Which biaxial strain in the (0001) plane brings the density of states near the Fermi level of Ti3Co3SiGe2 (P-62m) to 0.64 states/eV per atom? We accept results within 0.01 states/eV per atom. Each run is done with GPAW 26.7.0 at the PBEsol level. Only the settings -4.5, -3, -1.5 and 0 % are available for runs.

Starting point: −1.5 %. This gives 0.72 states/eV per atom. The result lies above the target. A second run at 0 % should show the direction. It gives 0.83 states/eV per atom. Drawing a straight line through the last two results gives about −2.6 %. The next run is at −3 %, the nearest option. The result is 0.64 states/eV per atom. That is close enough to 0.64 states/eV per atom. We stop after three runs.